# Search over pressure for a target lattice parameter c of TiIr3O8 (C2/m)

Using UPET with PET-OMAD-S, I looked for the pressure at which the lattice parameter c of TiIr3O8 (C2/m) came to 4.4939 Å, allowing a deviation of 0.0040 Å. The set of settings open to calculation was 0, 2.5, 5 and 10 GPa, and nothing else.

The starting point was 2.5 GPa, and the run there gave 4.5081 Å. Since pressure usually shortens the lattice parameters and the current value was too high, the next run went to 5 GPa. That run gave 4.4918 Å. Since that was close enough to 4.4939 Å, no further runs were needed. For exactly 4.4939 Å, interpolating between the runs gave a setting of about 4.68 GPa.